Search over pressure for the mean nearest-neighbour distance of LuYSi2O7 (C2)

The aim was a mean nearest-neighbour distance of 1.7410 Å for LuYSi2O7 (C2), with a tolerance of 0.0008 Å, reached by varying the pressure. All runs were done in GPAW at the PBEsol level. Runs were available for 0, 1.5, 3, 4.5 and 6 GPa, and only for these.

The first run, at 0 GPa, gave 1.7476 Å. The result up to this point was too high, and pressure usually brings the atoms closer together. The search accordingly moved to 1.5 GPa, where the value was 1.7434 Å. From the last two runs, a linear estimate placed the target near 2.4 GPa. Since 3 GPa was the closest available setting, it was used, giving 1.7394 Å. No setting met the tolerance. The target of 1.7410 Å lay between the results for the neighbouring settings 1.5 GPa and 3 GPa, but neither was close enough. The closest was 3 GPa, with 1.7394 Å, and a straight line between the two results reached the target at about 2.4 GPa.